# Worked exercise: searching crystals of space group C2/m for a given formation energy

Problem: which of 14 crystals of space group C2/m has a formation energy of -1.540 eV/atom, within 0.100 eV/atom? We calculate the formation energy one candidate at a time, with PET-MAD-S 1.6 in UPET 0.3.1.

We already know the mean nearest-neighbour distance for every candidate from earlier calculations. They are collected in the following table.

```
candidate    mean nearest-neighbour distance (Å)
TiNbN2                                     2.128
SiSn3Se8                                   2.545
Na3ClF2                                    2.362
Ge8Te4Se3S                                 2.850
Zn3As2S2Cl8                                2.337
ScAl3Ga2N6                                 2.028
BaZrSb6                                    2.955
Ba2GePbF12                                 2.042
Li2LuBiS4                                  2.690
Na6LiCuS4                                  2.492
ReGe2                                      2.548
Na2AgBi3S6                                 2.826
W5Se8                                      2.513
Ge3SnSe4                                   2.764
```

For crystals of space group C2/m, earlier results link the mean nearest-neighbour distance to the formation energy. A larger mean nearest-neighbour distance mostly comes with a higher formation energy. The search follows this trend. The search begins with Ge3SnSe4, which gives -0.202 eV/atom. We are above the target. We therefore move to a smaller mean nearest-neighbour distance. The candidate Zn3As2S2Cl8 has 2.337 Å and gives -0.838 eV/atom. This is too high. So we choose a crystal with a smaller mean nearest-neighbour distance: TiNbN2, with 2.128 Å. It gives -1.586 eV/atom. This lies within the tolerance. The search therefore stops at this crystal.